Runs with Stillinger-Weber in LAMMPS are used to find a crystal with a minimum optical phonon frequency of 53.3 cm⁻¹, within 0.8 cm⁻¹. There are 12 crystals of space group Cm to choose from, and they are calculated one at a time.

The following table gives the bulk modulus of each candidate. The values come from earlier calculations.

```
candidate,bulk modulus (GPa)
ZnCdHg4Te6,44
Zn2Cd3HgSe6,58
Cd4Te2SeS,48
ZnCdHgTe3,46
Zn3HgTeS3,86
Hg5Se2S3,61
ZnCd3HgSe5,56
Zn3Cd5Te8,47
ZnCdHg4S6,67
Zn2Cd3HgS6,68
Zn10TeSe8S,71
ZnCdHg4Se6,55
```

Among crystals of space group Cm, a higher bulk modulus mostly goes with a higher minimum optical phonon frequency. The search uses this to pick candidates.

The first run is for ZnCdHg4Se6. It gives 52.0 cm⁻¹. This is below the target. The next crystal is ZnCd3HgSe5, whose bulk modulus of 56 GPa is higher. It gives 52.9 cm⁻¹. The tolerance is met. The search ends after two runs.